To find a minimum direct gap of 4.45 eV within 0.09 eV among 10 crystals of space group C2, we calculated the candidates one at a time with PBEsol+D3(BJ) in GPAW 26.7.0. For the structures, we relied on a prior relaxation with PBE.

The table below gives the known mean atomic mass of each candidate.

| candidate | mean atomic mass (u) |
|---|---|
| Au2SbAsO8 | 59.88 |
| SnSiO4 | 35.13 |
| Ga4P3F3 | 42.88 |
| SiGeO4 | 27.45 |
| Ga4N3F3 | 37.79 |
| Au2BiAsO8 | 67.15 |
| Mg2Cd2P2BrCl | 56.34 |
| SiSn2CO8 | 33.79 |
| Au2AsPO8 | 52.32 |
| Al2In2SbAs2P | 73.27 |

Since earlier results for crystals of space group C2 show a higher mean atomic mass mostly going with a smaller minimum direct gap, the search follows that pattern when choosing candidates.

First up is Au2BiAsO8. Its minimum direct gap comes out at 1.19 eV. That is too low, so next comes a crystal with a lower mean atomic mass: SiGeO4, at 27.45 u. It gives 4.51 eV. That matches the target of 4.45 eV, so the search ends here.